## Finding the strain along [100] under uniaxial stress that gives Tl2ICl (Amm2) a chosen minimum direct gap

We want to know at which strain along [100] under uniaxial stress the minimum direct gap of Tl2ICl (Amm2) comes to 1.70 eV, allowing a deviation of 0.01 eV. Calculations with PBEsol in VASP give the answer. You may choose only among -4.5, -3, -1.5 and 0 %, since no other settings can be run.

A first calculation at 0 % yields 1.60 eV. The first run used a setting at one end of the range, and its value came out too low. Only settings on one side remain, so the next run uses -1.5 %. It gives 1.63 eV. A linear estimate from the last two runs puts the target near -5.0 %. The nearest setting we can use is -4.5 %. It gives 1.69 eV. That is close enough to 1.70 eV, and no further runs are needed.